In4Ni6AgPd (Pmm2): setting the lattice parameter a by share of Ni replaced by Co

The question is which share of Ni replaced by Co brings the lattice parameter a of In4Ni6AgPd (Pmm2) to 4.48 Å, within 0.01 Å. Calculations with PBE in the unnamed code answer it. The available settings are 0, 16.7, 50, 83.3 and 100 %. No others can be run.

The first run, at 83.3 %, gives 4.52 Å.

The result lies above the target. With one point, the trend is unknown. The next run, at 50 %, gives 4.48 Å.

This is within the tolerance. The search ends.